Goal: find among 8 crystals that contain germanium a crystal whose elastic constant C11 is 278.2 GPa, within 7.0 GPa. Each candidate was calculated separately with PET-OMat-S in UPET. From earlier calculations we had the following values of formation energy for the candidates.

```
candidate       structure  formation energy (eV/atom)
GeSn          zinc blende                      0.0325
Fe8Si6GeSn             R3                     -0.2870
CdNi2Cu2Ge          P-6m2                      0.0207
La2Zn3Ni4Ge3       P6/mmm                     -0.4324
Ge2Sn3C             I-4m2                      0.4461
GeSnN2                R3m                      0.1061
Zr3Co3SiGe2         P-62m                     -0.7136
Fe3Ge               Fm-3m                     -0.0982
```

We used a trend from earlier results for crystals that contain germanium: those with a higher formation energy mostly have a lower elastic constant C11.

We started with Fe8Si6GeSn, which gave 320.8 GPa. This was too high, so a crystal with a higher formation energy came next: CdNi2Cu2Ge, whose formation energy is 0.0207 eV/atom. It gave 187.5 GPa. A linear estimate gave about -0.1887 eV/atom for the formation energy. The closest candidate left was Fe3Ge, with -0.0982 eV/atom, and it came out at 203.2 GPa. The search ended without a match. Based on the results so far and the rule that guided the search, the wanted crystal should have had a formation energy between -0.2870 eV/atom and -0.0982 eV/atom, but none of the untried candidates fell in that range. The closest result was that of Fe8Si6GeSn, at 320.8 GPa.